The question here is which of 16 crystals that contain palladium has a minimum direct gap of 0.804 eV, within 0.100 eV. The minimum direct gap is calculated for one candidate at a time with G0W0@PBE in VASP 6.6.1. Relaxed structures were taken from a prior step with PBEsol.

Listed below is the mean atomic mass of each candidate, which is already known.

```
candidate	structure	mean atomic mass (u)
ZrPdGe	half-Heusler	90
TiPdGe	half-Heusler	76
Cs2PdBr6	Fm-3m	95
HfPdGe	half-Heusler	119
HfPdPb	half-Heusler	164
K2PdS2	Immm	50
K2PdSe2	Immm	69
Cs2PdCl6	Fm-3m	65
Li2PdH4	I4/mmm	18
HfPdSi	half-Heusler	104
ZrPdSn	half-Heusler	105
HfPdSn	half-Heusler	135
Cs2PdI6	I4/mmm	126
ZrTiPd2Sn2	P-4m2	98
PdAs2	C2/c	85
TiPdSn	half-Heusler	91
```

Among crystals that contain palladium, a higher mean atomic mass has mostly gone with a smaller minimum direct gap in earlier results, and the choice of candidates follows this.

A first calculation for ZrPdGe yields 1.796 eV.

Next comes Cs2PdI6, chosen for its higher mean atomic mass of 126 u because the last result was too high, and it yields 0.904 eV.

This crystal is therefore the one that was sought.